This part concerns SrHfO3 (R-3). Using PBEsol calculations in VASP 6.6.1, I search for the biaxial strain in the (0001) plane at which its band gap is 4.488 eV, give or take 0.010 eV. For this question I am limited to the settings -1, 0, +1 and +2 %, and I cannot place runs between them.

My first calculation was at 0 %. The result is 4.573 eV.

The result lies above the target. To find out which way to go, I added a run at -1 %, with a result of 4.645 eV.

Drawing a straight line through the last two results, I estimate the target at roughly +1.2 %. I ran the closest available setting, +1 %, and got 4.484 eV.

With that, the target of 4.488 eV is met within the tolerance, after three runs in total.

The table below lists all the runs I have described so far, in the order I made them.

| strain (%) | band gap (eV) |
|---|---|
| 0 | 4.573 |
| -1 | 4.645 |
| 1 | 4.484 |